Using r2SCAN in VASP 6.6.1, candidates from 11 crystals that contain lanthanum are calculated in turn to find a band gap of 2.2 eV, within 0.2 eV. Volume per atom of each candidate, from earlier calculations:

| candidate | structure | volume per atom (Å³) |
|---|---|---|
| Ca7La | P-6m2 | 42.611 |
| CsLaNb2O7 | P4/mmm | 15.708 |
| La2ScInO6 | P4/mmm | 13.766 |
| NaLaNb2O6 | P4/mmm | 12.919 |
| ThLa2Cd3Ir3 | Amm2 | 22.914 |
| LaLuMgO4 | I4mm | 12.550 |
| Na2LaYO4 | C2/m | 14.917 |
| Ba2LaRuO6 | C2/m | 15.678 |
| La3YO6 | Cm | 15.680 |
| LaAu3 | P4/mmm | 22.583 |
| LaMg2 | Cmcm | 28.313 |

Earlier results for crystals that contain lanthanum show that those with a larger volume per atom mostly have a smaller band gap. This guides the choice.

The search begins with LaLuMgO4, whose band gap is 3.4 eV. That is too high, so the next candidate should have a larger volume per atom: CsLaNb2O7, with 15.708 Å³, which gives 2.1 eV. This is the crystal sought, and the search ends.